### A screen of crystals that contain carbon for a chosen minimum direct gap

The task is to find, among 10 crystals that contain carbon, a crystal with a minimum direct gap of 3.8 eV within 0.1 eV. We calculate one candidate after another with LAK, using VASP. The crystal structures come from an earlier relaxation with PBEsol.

For every candidate, the mean atomic mass is already known. The table shows these values.

```
candidate        mean atomic mass (u)
HfSi5Ge5C (Cm)                   57.8
VTlGeC (R3m)                     85.0
SiC (R3m)                        20.0
ZrSiC2 (P3m1)                    35.8
GeCO4 (Cc)                       24.8
ZrSi5Ge5C (Cm)                   50.6
LiAgCO3 (Cc)                     29.1
TiSiC2 (P-4m2)                   25.0
NiCO3 (R-3c)                     23.7
LiSe2C (P2_1/c)                  44.2
```

The choice follows a trend from earlier results. In crystals that contain carbon, the minimum direct gap is mostly smaller when the mean atomic mass is higher. The search opens with HfSi5Ge5C, which gives 0.9 eV. Since the last value is too low, the next candidate is SiC, with a lower mean atomic mass of 20.0 u. We obtain 3.8 eV. The result falls within the tolerance, so this is the crystal the search is after.